For BaRh2As2 (I4/mmm), we look for the strain along [001] under uniaxial stress at which the density comes to 7.67 g/cm³, allowing a deviation of 0.01 g/cm³. Each run uses r2SCAN in VASP 6.6.1. Calculations are available only at the following settings: -1, 0, +1 and +2 %.

At 0 %, the first result is 7.65 g/cm³. The value so far is too low. Because stretching a crystal usually lowers its density, the next setting should lie on the side this indicates, so we try -1 %. It gives 7.68 g/cm³. We have reached the target of 7.67 g/cm³ within the tolerance, so we stop.